This study searches 9 crystals that contain gallium for a minimum direct gap of 1.8 eV within 0.1 eV. Each candidate is evaluated in turn with PBE as implemented in Quantum ESPRESSO 7.5. The mean nearest-neighbour distance of each candidate, known from earlier calculations, is listed below.

```
candidate   structure  mean nearest-neighbour distance (Å)
AlGaSbP          Pmm2                                2.491
Y2AlGaN4         Pmm2                                2.045
Sc3GaN4        I4/mmm                                2.218
MgGa4CdO8       F-43m                                2.031
GaAgSe2         I-42d                                2.513
GaIn2P3          P3m1                                2.480
Ga2InN3        I4/mmm                                2.102
AlGa3Sb2P2       Amm2                                2.490
BaLaGaO4         I4mm                                2.178
```

Among crystals that contain gallium, previous calculations show that a larger mean nearest-neighbour distance generally accompanies a smaller minimum direct gap. The selection is informed by this correlation. AlGa3Sb2P2 is calculated first and gives 0.1 eV. The result is below the target, so BaLaGaO4, with a smaller mean nearest-neighbour distance of 2.178 Å, is calculated next and gives 3.2 eV. As this exceeds the target, a crystal with a larger mean nearest-neighbour distance is chosen next: GaIn2P3, with 2.480 Å, which gives 0.4 eV. Since the result lies below the target, the next candidate should have a smaller mean nearest-neighbour distance. The choice is Sc3GaN4 (2.218 Å), giving 0.6 eV. On the basis of the results obtained and the rule guiding the search, the sought crystal is expected to have a mean nearest-neighbour distance between 2.178 Å and 2.218 Å. None of the remaining untested candidates falls within this interval, and the search therefore ends without a match after four runs. The closest result was obtained for Sc3GaN4, at 0.6 eV.